### Matching a desired effective electron mass within crystals that contain arsenic

Among 8 crystals that contain arsenic, the one with an effective electron mass of 0.57 mₑ, within 0.02 mₑ, was sought. The effective electron mass was calculated for one candidate at a time with r2SCAN in the unnamed plane-wave code. The structures used had been relaxed beforehand with PBEsol.

The candidates are listed below together with their minimum direct gap, as determined in earlier calculations.

| candidate | structure | minimum direct gap (eV) |
|---|---|---|
| Al2InAsP2 | P3m1 | 2.2 |
| AlGa2In2As5 | R3m | 0.5 |
| Ba2PbAs2 | Cmc2_1 | 0.8 |
| Ba3B2As4 | P2_12_12_1 | 1.7 |
| Ba2Ca3As2O2 | I4/mmm | 1.5 |
| Ga5AsP4 | R3m | 1.7 |
| In5As3P2 | R3m | 0.4 |
| AlGaIn2As3P | Cm | 1.0 |

In the search, use was made of the tendency, seen in earlier results for crystals that contain arsenic, of a larger minimum direct gap to go mostly with a larger effective electron mass.

For Ba3B2As4, the first candidate, the calculation gave 0.71 mₑ.

The target having been exceeded, Ba2Ca3As2O2 was chosen for its smaller minimum direct gap of 1.5 eV. Its calculation gave 0.57 mₑ.

This crystal is thus the one that was looked for, and no further candidates were calculated.